We search among 9 crystals of space group Cm for one with a band gap of 1.693 eV within 0.100 eV, computing one candidate after the other with G0W0@PBE in VASP. All structures were relaxed with r2SCAN before these calculations. The table below lists the known mean atomic mass of each candidate.

| candidate | mean atomic mass (u) |
|---|---|
| Al6SbAs3P2 | 48 |
| Tl3AsSeS2 | 119 |
| Ga3As2P | 65 |
| HfGa2MoO8 | 45 |
| KPH2SO3 | 19 |
| LaYSc2O6 | 41 |
| Al5GaSbAs3P2 | 51 |
| Al2InAsP2 | 51 |
| Al3In3AsP5 | 55 |

For crystals of space group Cm, earlier results link a higher mean atomic mass mostly to a smaller band gap. We pick candidates with this in mind.

A first calculation for Al2InAsP2 yields 2.129 eV. Since the value is too high, we choose Ga3As2P, with a higher mean atomic mass of 65 u, and obtain 1.640 eV. With this the target 1.693 eV is reached, and this crystal is our answer. The search uses two runs.